The question: at which share of Se replaced by S does the mean nearest-neighbour distance of Fe2Se3 (R-3c) reach 2.2367 Å, within 0.0070 Å? We answer it with PBEsol calculations in VASP. The setting is limited to a fixed set. It can take 0, 33.3, 50, 83.3 and 100 %, and nothing in between.

Starting at 33.3 % gives 2.2663 Å.
Too high. With one point the direction is unclear. A second run at 0 % gives 2.3449 Å.
A straight line through the last two runs reaches the target at about 46 %. The nearest available setting is 50 %. It gives 2.2335 Å.
This is within the tolerance. The search ends after three runs.